We search for the biaxial strain in the (0001) plane that brings the mean nearest-neighbour distance of MgZn3O4 (P3m1) to 1.977 Å within 0.002 Å, using PET-OMat-S+D3(BJ) in UPET 0.3.1. Runs are available at -2, -1, 0, +1 and +2 % and at no other setting.

At 0 %, the first calculation yields 1.984 Å.
With the value too high, the study turns to the side that the physics favours, because stretching a crystal usually moves its atoms apart. It runs -1 % and obtains 1.977 Å.
With this the search reaches 1.977 Å within the tolerance and stops.